For Sc5PN4 (I4/m), the density should come to 3.921 g/cm³, within 0.009 g/cm³. Calculations with PBE in VASP 6.6.1 determine the biaxial strain in the (001) plane needed. Calculations are available only at the following settings: 0, +0.75, +1.5 and +2.25 %.

The first run, at +0.75 %, gives 3.941 g/cm³. So far the result is too high. It is known that stretching a crystal usually lowers its density. The search therefore continues with +2.25 % and obtains 3.855 g/cm³. Since the target falls between the runs at +0.75 % and +2.25 %, we try +1.5 %, between them, and obtain 3.898 g/cm³. Between the neighbouring settings +0.75 % and +1.5 % the result passes the target value of 3.921 g/cm³, but neither lies within the tolerance. The best available setting is +0.75 %, which gives 3.941 g/cm³. Interpolating linearly puts the target at about +1.10 %.

For reference, the runs are repeated below in the sequence in which they were performed.

```
strain (%)	density (g/cm³)
0.75	3.941
2.25	3.855
1.5	3.898
```